The aim is to find the number of layers that brings the minimum direct gap of MgI2 (CdI2 type) to 5.06 eV, within 0.01 eV. We answer this with HSE06@PBE in GPAW 26.7.0. A preceding relaxation with r2SCAN+D3(BJ) provides the crystal structures used here. The available settings are limited to 1, 2, 3 and 4 layers.

At 2 layers, the first calculation yields 4.92 eV.

This is too low, and a single run does not show which way to go, so we add a run at 3 layers. It gives 4.87 eV.

The value moves away from the target. We therefore turn to 1 layer, on the opposite side, and obtain 5.06 eV.

This satisfies the tolerance, and the search concludes.